The task is to find a crystal with an effective electron mass of 0.181 mₑ among 10 crystals of 5 elements. A result within 0.010 mₑ counts. We run PBEsol in VASP, one candidate at a time.

Each candidate's band gap is known from earlier calculations. The table lists them.

```
candidate,structure,band gap (eV)
HfSi2Ge2Sn3O16,P1,2.970
Al4Cu4TeSe3S4,P1,1.227
Cs2SnPbBr3Cl3,Pmmm,0.833
AlGa7In4As6P6,P1,0.308
Sc4AlGa2InN8,P2/m,0.757
MgZn3Si2Sn2O12,R3,2.563
MgZnSi2GeO8,Cm,2.372
BaAlGaO3F2,P-62c,4.048
Mg2ZnCdHg2Te6,Pmm2,0.619
Al7InSb3As2P3,Pm,0.427
```

We can use a trend seen in crystals of 5 elements. Those with a larger band gap mostly have a larger effective electron mass.

1. We begin with AlGa7In4As6P6. Its calculated effective electron mass is 0.065 mₑ.
2. Since the value is too low, a crystal with a larger band gap is chosen next. This is Al4Cu4TeSe3S4, with 1.227 eV, and it gives 0.174 mₑ.

We have found the crystal we were looking for. The search is over.